Among 10 films that contain gallium, we look for one whose work function equals 4.46 eV to within 0.02 eV. The work function is calculated with PBEsol in Quantum ESPRESSO, one candidate after another. From earlier calculations we already know the mean nearest-neighbour distance of each candidate, as listed in the following table.

\begin{tabular}{lrrr}
\hline
candidate & crystal structure & film & mean nearest-neighbour distance (Å) \\
\hline
GaRu3(100) & I4/mmm & 5.6 Å & 2.585 \\
GaInP2(110) & – & 8 Å, Ga at the surface & 2.502 \\
TiGaSb(100) & Fdd2 & 5.3 Å & 2.596 \\
Ti9Ga2In(0001) & – & 7 Å, Ga at the surface & 2.830 \\
Nb2Al3Ga3(100) & – & 8 Å, Ga at the surface & 2.675 \\
Sc2GaIn3N6(100) & – & 10 Å, Ga at the surface & 2.080 \\
AlGa2InCu2(110) & – & 8 Å, In at the surface & 2.490 \\
GaInSe2(110) & P4/mmm & 5.7 Å & 2.707 \\
Ga5P3N2(110) & – & 10 Å, N at the surface & 2.129 \\
MnGaNi2(100) & I4/mmm & 5.6 Å & 2.440 \\
\hline
\end{tabular}

Since earlier results for films that contain gallium mostly pair a larger mean nearest-neighbour distance with a smaller work function, we can use the mean nearest-neighbour distance to steer the search among these candidates.

The search opens with AlGa2InCu2(110), whose calculated work function is 4.49 eV. This is too high, so a crystal with a larger mean nearest-neighbour distance is chosen next: GaInP2(110), with a mean nearest-neighbour distance of 2.502 Å. It gives 5.23 eV. The result for GaInP2(110) moved away from the target, against the rule of thumb, so the mean nearest-neighbour distance is evidently not all that counts. We nevertheless continue the search. As the last result is too high, we pick GaInSe2(110), whose mean nearest-neighbour distance of 2.707 Å is larger, and find 4.45 eV. That falls within the tolerance, so the search ends here with this crystal after three runs.